For Zn3HgTe2S2 (Cm), the share of Zn replaced by Mg that gives a band gap of 0.596 eV, within 0.050 eV, is sought with TPSS calculations in VASP 6.6.1. Structures were relaxed beforehand with PBEsol. The search is limited to runs at 0, 66.7, 83.3 and 100 %.

The first run, at 0 %, gives 0.000 eV.

The first run used the extreme setting and gave a value that is too low, so only settings on one side remain. The next is 83.3 %, which gives 0.715 eV.

A linear estimate from the last two runs puts the target near 69 %. The closest setting, 66.7 %, yields 0.447 eV.

The target of 0.596 eV lies between the results for 66.7 % and 83.3 %, the two neighbouring settings, and is matched by neither within tolerance, so no setting is found. 83.3 % is closest, with 0.715 eV. A linear estimate between them gives about 76 %.